The question for SiO2 (rutile) is at which thickness of a film with (100) faces its mean nearest-neighbour distance reaches 1.7173 Å, within 0.0008 Å. We answer it with LDA calculations in CP2K. The setup allows runs at 6.4, 8.5, 10.6 and 12.7 Å only, and nothing in between.

A first run at 10.6 Å yields 1.7293 Å.

Too high, and with one run we do not know in which direction to change the setting. The second run, at 6.4 Å, gives 1.7174 Å. This result is inside the tolerance, so the search is complete.